For SnO2 (rutile), the strain along [110] under uniaxial stress was sought at which the mean nearest-neighbour distance equalled 2.050 Å to within 0.001 Å. The mean nearest-neighbour distance was calculated with r2SCAN using the unnamed code. Runs were possible only at the following settings: -0.8, 0, +0.8 and +1.6 %.

Starting at 0 %, the calculation gave a value of 2.059 Å.

The current value was too high, and because stretching a crystal usually moves its atoms apart, the search turned to the side this implied. At -0.8 % the result was 2.050 Å. The value was within the tolerance, so the search concluded after two runs.